Screening crystals that contain indium for a target bulk modulus

Among 9 crystals that contain indium, a crystal with a bulk modulus of 59.4 GPa, within 6.0 GPa, is sought. The candidates are calculated individually with LDA in VASP.

Previous calculations give the following formation energies for the candidates.

| candidate | structure | formation energy (eV/atom) |
|---|---|---|
| YInAg2S4 | I-4 | -0.85 |
| ScGaIn2O6 | R3 | -2.47 |
| ScInN2 | Pmmn | -1.14 |
| InPS4 | I-4 | -0.46 |
| ScAl2InN4 | Pmmm | -1.16 |
| Al2In2SbAs3 | Amm2 | -0.25 |
| Ga2InN3 | P3m1 | -0.53 |
| YScIn2N4 | P2/m | -1.09 |
| GaInN2 | P3m1 | -0.43 |

For crystals that contain indium, previous results indicate that the bulk modulus is mostly lower where the formation energy is higher. The choice of candidates is guided accordingly.

The first candidate is Ga2InN3, with a bulk modulus of 176.0 GPa. The value lies above the target. Moving to a higher formation energy, the next choice is Al2In2SbAs3 (formation energy: -0.25 eV/atom), with the result 61.5 GPa. This crystal therefore meets the requirement, and the search concludes after two runs.